We want to find the biaxial strain in the (11-20) plane at which the density of MgZn2CdO4 (R3m) comes to 5.320 g/cm³, to within 0.010 g/cm³, and use PBEsol calculations in VASP for this purpose. Runs exist for 0, +1, +2 and +3 % and for no other settings, so the question has to be answered on this grid.

Our first run is at 0 %. It gives 5.352 g/cm³.

As stretching a crystal usually lowers its density, and the present value is too high, the search moves towards +2 %. With this setting we obtain 5.246 g/cm³.

A straight line through the last two runs reaches the target at about +0.6 %. The nearest setting available is +1 %, which gives 5.301 g/cm³.

The search therefore ends without a setting that reaches the target within the tolerance. The results for 0 % and +1 %, which sit next to each other in the range, bracket the target of 5.320 g/cm³, but both lie outside the tolerance. The best we can report is +1 %, with 5.301 g/cm³, and a linear interpolation places the target at roughly +0.6 %.